# AlAs (zinc blende): adjusting the strain along [001] under uniaxial stress to obtain a set mean nearest-neighbour distance

This search looked for the strain along [001] under uniaxial stress that gave AlAs (zinc blende) a mean nearest-neighbour distance of 2.4638 Å, within 0.0004 Å. The mean nearest-neighbour distance was calculated with PBEsol, using GPAW 26.7.0. We were able to run the calculations at -1.6, -0.8, 0, +0.8 and +1.6 % and at no other settings.

The first run, at -0.8 %, gave 2.4595 Å. At this point the value was too low. From physics, stretching a crystal usually moves its atoms apart. Following this, +0.8 % was run next and gave 2.4638 Å. This was within the tolerance of the target, so the search ended.